**Which share of C replaced by B gives K2PtC2 (P-3m1) the right lattice parameter c**

We want to find the share of C replaced by B at which K2PtC2 (P-3m1) has a lattice parameter c of 5.253 Å, give or take 0.004 Å. To get there, we run PBEsol in GPAW. We can only run it at 0, 8.33, 16.67 and 25 %, so those are the settings to pick from.

Starting at 0 %, we get 5.182 Å. Too low on the first try, and that was at the end of the range, so there is nothing further in that direction. We go to 8.33 %, which comes out at 5.223 Å. A straight line through the last two runs hits the target at about 14.4 %. The nearest setting we can use is 16.67 %, which gives 5.231 Å. Good direction, so we keep going to 25 %, which gives 5.254 Å. That's within the tolerance of the target, so we can stop here.